Target: an elastic constant C11 of 98 GPa, within 4 GPa. Candidates: 12 crystals of three elements. Method: LDA in CP2K, one candidate per run.

Known values of volume per atom from earlier calculations:

| candidate | structure | volume per atom (Å³) |
|---|---|---|
| Bi2Te2Se | R3m | 30.973 |
| KScTe2 | R-3m | 30.152 |
| Zn2CdS3 | P3m1 | 20.469 |
| Al3AsP2 | P3m1 | 20.752 |
| AlInP2 | P3m1 | 22.341 |
| ZrSiO4 | F-43m | 22.866 |
| InPO3 | R3m | 11.380 |
| Al2InSb3 | P3m1 | 30.089 |
| Pb6SeS5 | P-3m1 | 24.888 |
| TiZnNi2 | Heusler | 11.745 |
| MoTeSe | P6_3mc | 22.050 |
| Ca2BiCl | P3m1 | 32.796 |

Among crystals of three elements, those with a larger volume per atom mostly have a lower elastic constant C11, according to earlier results. The search uses this trend.

The first candidate is Al3AsP2. Its elastic constant C11 comes out at 155 GPa. This is too high, so a crystal with a larger volume per atom is next: Al2InSb3, with 30.089 Å³. It gives 96 GPa. This crystal is the one sought, and the search stops.